Finding the pressure for a set lattice parameter a in Ga2PN (P-4m2)

Runs with PBE+D4 in CP2K determine the pressure at which Ga2PN (P-4m2) has a lattice parameter a of 3.515 Å, within 0.003 Å. Only the settings 0, 2, 4 and 8 GPa are available for this search.

The first run, at 8 GPa, gives 3.468 Å. So far the result is too low, and pressure usually shortens the lattice parameters. The next run therefore uses 4 GPa and yields 3.500 Å. A linear estimate from the last two runs puts the target near 2.1 GPa. The run at 2 GPa, the closest setting available, gives 3.517 Å. The value falls within the tolerance of the target, which ends the search.